Finding a crystal with a chosen maximum gap near the Fermi level among point defects in crystals that contain arsenic

In this example we had 13 point defects in crystals that contain arsenic and wanted to find one with a maximum gap near the Fermi level of 1.089 eV, within 0.040 eV. We calculated the maximum gap near the Fermi level with PBE in CP2K, one candidate at a time.

The distance to the site's neighbours of each candidate was already known from earlier calculations. We listed these values in the table below.

```
candidate,crystal structure,defect,mean distance to neighbours (Å)
Al4SbAs3,Pmm2,"Se-doped, cell of 32 atoms",2.59
AlIn2AsP2,I-4m2,"S-doped, cell of 30 atoms",2.65
BAs,zinc blende,"Sb-doped, cell of 32 atoms",2.23
Al3SbAs2,I-4m2,"Ge-doped, cell of 30 atoms",2.49
Al3Ga2As3P2,Cm,11.1% Si,2.40
TiCdAsP,R3m,25% O,2.61
GeAsSe,–,"Al-doped, sheet, cell of 24 atoms",2.47
Al5GaAs6,Pmm2,"P-doped, cell of 24 atoms",2.41
Al2AsP,P3m1,"C-doped, cell of 48 atoms",2.04
AlAs,zinc blende,"In-doped, cell of 54 atoms",2.63
Al2SbAs,P-4m2,"Te-doped, cell of 32 atoms",2.78
VBi2AsO8,I-4,"Cd-doped, cell of 24 atoms",2.46
Zn2Sn2AsP3,C2,"8.33% S, −1% biaxial strain in the (010) plane",2.54
```

We used a trend seen in earlier results for point defects in crystals that contain arsenic: those with a larger distance to the site's neighbours mostly had a smaller maximum gap near the Fermi level. This guided which candidate we picked. As the first candidate we took Al-doped GeAsSe. The result was 1.657 eV. The last value was too high, so we looked for a larger distance to the site's neighbours. With 2.65 Å, S-doped AlIn2AsP2 fit, and it gave 0.651 eV. The last two results defined a straight line, which met the target at a distance to the site's neighbours of about 2.57 Å. We chose Se-doped Al4SbAs3 (2.59 Å) as the closest match and obtained 1.036 eV. Too low. We moved to a crystal with a smaller distance to the site's neighbours and chose Zn2Sn2AsP3 with 8.33% S, at 2.54 Å. Its result was 0.299 eV. Against the rule of thumb, Zn2Sn2AsP3 with 8.33% S took us further from the target. This showed that the distance to the site's neighbours alone did not decide the result, and the search went on. We were below the target. Following the rule of thumb, we tried Ge-doped Al3SbAs2, whose distance to the site's neighbours of 2.49 Å is smaller. The result was 1.073 eV. This crystal met the target of 1.089 eV within the tolerance, so we stopped.